Calculations with PBE in the unnamed code are used to find, among 13 tin-doped crystals that contain silicon, one whose change in volume per atom equals 1.71 % within 0.08 %. One candidate is calculated at a time.

The table below lists, for each candidate, the distance to the site's neighbours obtained in earlier calculations.

```
candidate   crystal structure                                                               defect  mean distance to neighbours (Å)
ZrSi2                    Cmcm  Sn-doped, +1.2% biaxial strain in the (001) plane, cell of 30 atoms                            2.832
W3MoSi8                  C2/m                                           Sn-doped, cell of 36 atoms                            2.721
CoNi3Si8                 Pmmm                                           Sn-doped, cell of 24 atoms                            2.489
SrAl2GaSi               P-3m1                                           Sn-doped, cell of 40 atoms                            2.760
NiSi                     Pnma                                           Sn-doped, cell of 32 atoms                            2.589
Sc2Si2O7                 C2/m                                           Sn-doped, cell of 55 atoms                            2.266
CrCo2Si               Heusler                                           Sn-doped, cell of 32 atoms                            2.566
Ti3VSi2Ge2               Pmmm                                           Sn-doped, cell of 32 atoms                            2.862
Ti3WSi8                  Amm2                                           Sn-doped, cell of 48 atoms                            2.696
AlCo4SiO8               F-43m                                           Sn-doped, cell of 28 atoms                            2.086
Mg2SiO4                spinel                                           Sn-doped, cell of 56 atoms                            1.972
SiGe6C                   P3m1                                           Sn-doped, cell of 32 atoms                            2.540
Si5GeC4                   I-4                                           Sn-doped, cell of 40 atoms                            2.182
```

Earlier results for tin-doped crystals that contain silicon show that those with a larger distance to the site's neighbours mostly have a smaller change in volume per atom. This guides the choice of the next candidate. For Sn-doped Si5GeC4, the first crystal calculated, the change in volume per atom is 2.34 %. To bring the result down, a crystal with a larger distance to the site's neighbours is chosen, namely Sn-doped CoNi3Si8 at 2.489 Å, and it yields 3.74 %. Against the guiding tendency, the value for Sn-doped CoNi3Si8 is further from the target. The search continues, taking this into account, since the distance to the site's neighbours is not decisive on its own. To bring the result down, a crystal with a larger distance to the site's neighbours is chosen, namely Sn-doped Ti3VSi2Ge2 at 2.862 Å, and it yields 1.57 %. A straight line through the last two results puts the target at a distance to the site's neighbours of about 2.838 Å. Of the remaining candidates, Sn-doped ZrSi2 comes nearest (2.832 Å) and gives 0.93 %. Contrary to the tendency assumed, Sn-doped ZrSi2 gives a result further from the target. Other factors besides the distance to the site's neighbours evidently play a part. Since the result is below target, Sn-doped CrCo2Si is chosen for its smaller distance to the site's neighbours of 2.566 Å. It gives 2.54 %. The straight line through the two most recent results reaches the target at a distance to the site's neighbours of about 2.703 Å. Sn-doped Ti3WSi8, whose distance to the site's neighbours of 2.696 Å is nearest, yields 1.67 %. This crystal is the one that was sought, and the search ends here.